Which of 14 crystals that contain gallium has a minimum direct gap of 2.4 eV, within 0.1 eV? I calculated the minimum direct gap with rVV10 in the unnamed code, one candidate at a time. Here is the mean nearest-neighbour distance of each candidate, as found in earlier calculations.

```
candidate           mean nearest-neighbour distance (Å)
GaSBr (Pmmn)                                       2.48
GaAlP2 (P-4m2)                                     2.39
GaN (zinc blende)                                  1.98
Li3AlGa2Se3S3 (Cm)                                 2.55
AlGa2In3Se3S3 (Cm)                                 2.52
GaTe (C2/m)                                        2.60
GaS (P6_3/mmc)                                     2.37
Al2GaB3N6 (P-6m2)                                  1.68
GaSe (C2/m)                                        2.49
AlGaB2N4 (Pmm2)                                    1.55
Ga2PI (P3m1)                                       2.63
GaInS2 (P6_3mc)                                    2.47
GaBP2 (P-6m2)                                      2.10
Ga3InS4 (P3m1)                                     2.42
```

For crystals that contain gallium, earlier results show a clear tendency: a larger mean nearest-neighbour distance mostly comes with a smaller minimum direct gap. I let this guide the choice.

The search opens with GaTe, whose minimum direct gap turns out to be 0.4 eV.

Falling short of the target, I turned to a crystal with a smaller mean nearest-neighbour distance, AlGaB2N4 at 1.55 Å. It gives 2.4 eV.

With this, the search is over: this crystal is the one I was after.